The task is to find the biaxial strain in the (001) plane at which HfTiO4 (I4_1md) has a volume per atom of 11.72 Å³, to within 0.02 Å³. I use PBEsol in GPAW 26.7.0 for the runs. Runs are possible at 0, +0.75, +1.5 and +2.25 %, and at no settings outside this list.

The run at +0.75 % comes first and gives 11.59 Å³. At this point the result was too low. It is known that stretching a crystal usually gives it more volume, so the next run used +1.5 % and gave 11.71 Å³. This result is close enough to the target of 11.72 Å³, and I end the search after two runs.